For Sn2PbS3 (P-3m1), the aim was to find the strain along [1-100] under uniaxial stress at which the volume per atom reaches 26.068 Å³, to within 0.010 Å³. The calculations were made with optPBE-vdW in VASP. Runs are possible only at the following settings: -2.25, -1.5, -0.75 and 0 %.

I began at -1.5 %, which gave 25.996 Å³. With the result too low, I relied on the fact that stretching a crystal usually gives it more volume. That points towards 0 %, which gave 26.148 Å³. Drawing a straight line through the last two results, one arrives at about -0.79 %. The closest setting available is -0.75 %, and it gave 26.072 Å³. With this result the target is met within the tolerance, after three runs.